The task is to find, among 12 crystals of space group Pnma, a crystal with a mean nearest-neighbour distance of 1.8720 Å. The tolerance is 0.0400 Å. The calculations use PBE in VASP, one candidate at a time. For every candidate, the mean atomic mass is known beforehand. The following table gives it.

| candidate | mean atomic mass (u) |
|---|---|
| LaVO3 | 47.6 |
| Sr2Si | 67.8 |
| CaHfTe3 | 120.3 |
| NiReP | 92.0 |
| ZnSnO3 | 46.4 |
| HfVC | 80.5 |
| AlGaO3 | 28.9 |
| GdScO3 | 50.0 |
| MnAsS | 54.0 |
| CsAlH4 | 27.3 |
| V2O3 | 30.0 |
| HfPdSi | 104.3 |

We use a rule from earlier results for crystals of space group Pnma. In these crystals, the mean nearest-neighbour distance mostly rises with the mean atomic mass. So a higher mean atomic mass points to a larger mean nearest-neighbour distance.

Sr2Si is the first candidate. It gives a mean nearest-neighbour distance of 3.2085 Å.

The value is too high. We therefore choose a crystal with a lower mean atomic mass. That crystal is CsAlH4, with 27.3 u. It gives 1.8814 Å.

This crystal meets the target within the tolerance. No further candidates are needed.